Task: tune the share of Y replaced by Sc until YPtSb (half-Heusler) has a transverse speed of sound of 2.376 km/s, within 0.007 km/s. All runs are PBEsol in VASP. The available settings are limited to 0, 25, 50, 75 and 100 %, and the answer must be sought among these.

The first run, at 0 %, gives 2.345 km/s. Since the first run already used an extreme setting and its value was too low, the search can only move one way. 25 % is next and gives 2.379 km/s. This falls within the tolerance of the target, and the search ends after two runs.